**Crystals that contain nitrogen: looking for a chosen effective electron mass**

The question now is which of 11 crystals that contain nitrogen has an effective electron mass of 0.484 mₑ, to within 0.020 mₑ. I calculate the effective electron mass with PBEsol in VASP 6.6.1, one candidate at a time.

Here is the minimum direct gap of each candidate, as found in earlier calculations.

```
candidate	structure	minimum direct gap (eV)
YGaInN3	C2/m	0.893
CuTeCN	P6_3mc	1.393
YInN2	P-4m2	1.444
Sr2H3NO6	P-62m	3.211
SbNO	I2_12_12_1	1.306
YAl3InN5	Imm2	1.477
Si3Ge2PbN8	Pm	1.465
AlGaB2N4	R3m	3.559
ScIn3B2N6	Cm	0.505
Y2AlIn3N6	Amm2	0.777
ZrSi3Ge2N8	Pm	2.419
```

Earlier results for crystals that contain nitrogen show that those with a larger minimum direct gap mostly have a larger effective electron mass. I use this to guide my choice.

Starting with YInN2, I get 0.213 mₑ. Since the value lies below the target, I choose a crystal with a larger minimum direct gap. This is YAl3InN5 (1.477 eV), which gives 0.432 mₑ. That is too low, so I turn to a crystal with a larger minimum direct gap: ZrSi3Ge2N8, at 2.419 eV. It gives 0.493 mₑ. That is within the tolerance, so this is the crystal I was looking for.